Searching crystals that contain gallium for a chosen effective electron mass

Among 12 crystals that contain gallium, we looked for one with an effective electron mass of 0.41 mₑ, allowing 0.02 mₑ, and evaluated the candidates one by one with r2SCAN in VASP 6.6.1. The band gap of every candidate is available from earlier calculations and is collected here.

```
candidate       structure  band gap (eV)
BaGaBO4              Pnma            4.4
Al3GaCu4O8           C2/m            2.0
GaHO2              Pmn2_1            4.1
GaInAs2              Amm2            0.3
Al2Ga3InAs5P           Cm            1.1
GaInAsP              Pmm2            0.7
Ga5InAs5P              P1            0.8
AlGaB2N4              R3m            3.2
ScAl2GaN4            P2/m            2.2
GaB5As6              Pmm2            0.6
Ga2CdGeAs4          I-42m            0.4
GaN           zinc blende            2.1
```

In earlier results for crystals that contain gallium, the effective electron mass was mostly larger where the band gap was larger. The search uses this as a guide.

The search began with Ga2CdGeAs4, with a result of 0.03 mₑ. This is too low, so we turned to a crystal with a larger band gap: AlGaB2N4, whose band gap is 3.2 eV, gives 0.41 mₑ. This is within the tolerance, so the crystal sought has been found after two runs.